We look for a formation energy of -0.665 eV/atom, within 0.090 eV/atom, among 11 crystals of three elements, calculating one candidate at a time with LDA in SIESTA. For guidance we use the mean atomic mass, which is known for all candidates:

```
candidate,structure,mean atomic mass (u)
Zr3TiN4,R-3m,47.20
Sr4BiSb,I4mm,113.54
Ge2SeS,P4/mmm,64.07
VFeSb,half-Heusler,76.18
Ta2VC3,Immm,74.81
HfSnS4,P-4m2,70.91
Zn5HgSe6,Pm,83.44
Zn2BiBr,R3m,104.91
NbPBr,P-6m2,67.93
YSc2N3,C2/m,36.81
HfNb3O8,C2/m,48.77
```

Among crystals of three elements, a higher mean atomic mass mostly goes with a higher formation energy, according to earlier results. This helps us choose.

1. The calculation for YSc2N3, the first candidate, gives -2.449 eV/atom.
2. The result is below the target, so we move to a higher mean atomic mass. The crystal Ta2VC3, at 74.81 u, gives -0.651 eV/atom.

This crystal meets the target within the tolerance, and the search ends after two runs.